Among 9 crystals of space group P2/m that contain silicon, one with a Debye temperature of 569.5 K (tolerance 9.0 K) is sought. The Debye temperature is calculated candidate by candidate using PET-OMAD-S in UPET.

The candidates and their volume per atom, taken from earlier calculations, are shown below.

| candidate | volume per atom (Å³) |
|---|---|
| BaNaSi4 | 23.30 |
| BaLaSi4 | 22.41 |
| Si5Pb | 22.57 |
| Si3Ge | 20.61 |
| Si5Sn | 22.01 |
| TaW3Si8 | 13.61 |
| VW3Si8 | 13.18 |
| NbW3Si8 | 13.62 |
| BaCaSi4 | 22.78 |

Among crystals of space group P2/m that contain silicon, a larger volume per atom has mostly gone with a lower Debye temperature in earlier results. The search uses this to pick the next candidate.

The first candidate is BaCaSi4, with a Debye temperature of 362.8 K.

This is too low, so a crystal with a smaller volume per atom is tried next: NbW3Si8, whose volume per atom is 13.62 Å³. It gives 574.1 K.

This is the crystal that matches 569.5 K, so the search finishes here.